## Young's modulus across crystals that contain lead: locating a match

Here 13 crystals that contain lead are searched for a Young's modulus of 198.7 GPa, within 6.0 GPa. SevenNet-l3i5 runs in SevenNet take them one after another. Known from earlier calculations, the formation energy values of the candidates are as follows.

```
candidate	formation energy (eV/atom)
TiSnPb2O6 (Amm2)	-1.84
Pb4TeSe3 (Cmmm)	-0.52
Ge9Pb (Imm2)	0.06
Nb3SnPb2O9 (P4/mmm)	-1.89
HgPbO3 (R32)	-0.57
GeSnPbC (P3m1)	0.71
SrRu2PbO6 (Pmn2_1)	-1.35
NbSnPb2O6 (P4/mmm)	-1.64
CdFeIrPb (P4mm)	0.48
ZrTiPb2O6 (P4/mmm)	-2.32
SiGeSnPbO8 (P2)	-1.52
Sc2ZnPbO6 (P-6m2)	-2.12
SiGeSnPbO8 (Imm2)	-1.54
```

Earlier results for crystals that contain lead show that a higher formation energy mostly goes with a lower Young's modulus. This guides the choice. The first candidate is TiSnPb2O6. Its Young's modulus comes out as 74.2 GPa. To bring the value up, the next candidate has a lower formation energy: Sc2ZnPbO6 (−2.12 eV/atom). It returns 66.5 GPa. Formation energy pointed one way, but the result for Sc2ZnPbO6 went the other. The rule of thumb has limits. To bring the value up, the next candidate has a lower formation energy: ZrTiPb2O6 (−2.32 eV/atom). It returns 202.2 GPa. That matches 198.7 GPa within the tolerance, so this is the crystal.